### Finding a suitable net spin moment per atom among crystals of the NiAs type

The task is to find which of 8 crystals of the NiAs type has a net spin moment per atom of 0.84 μB, within 0.04 μB. We shall calculate the net spin moment per atom with PBE in GPAW 26.7.0, taking one candidate after another. The table below lists the density of states near the Fermi level of each candidate, taken from earlier calculations.

| candidate | DOS within 0.2 eV of the Fermi level (states/eV per atom) |
|---|---|
| ZnCo | 1.049 |
| VSe | 0.746 |
| MnN | 0.745 |
| CrAs | 0.595 |
| FeO | 0.595 |
| MnP | 0.811 |
| CoCu | 0.907 |
| CrSe | 0.578 |

Earlier results for crystals of the NiAs type show that those with a higher density of states near the Fermi level mostly have a smaller net spin moment per atom. We use this to guide our choice.

We begin with MnN, which gives a net spin moment per atom of 1.03 μB.

We are above the target, so we go to CoCu, whose density of states near the Fermi level is higher at 0.907 states/eV per atom. This gives 0.79 μB.

A straight line through the last two results puts the target at a density of states near the Fermi level of about 0.873 states/eV per atom. Of the crystals left, MnP comes nearest, with 0.811 states/eV per atom, and it gives 0.96 μB.

Here the search finishes, and it has not turned up the crystal we wanted. Based on our results and on the rule used to choose candidates, a density of states near the Fermi level between 0.811 states/eV per atom and 0.907 states/eV per atom would be expected, but none of the candidates still untried has one. Of everything we computed, CoCu's value of 0.79 μB was the closest.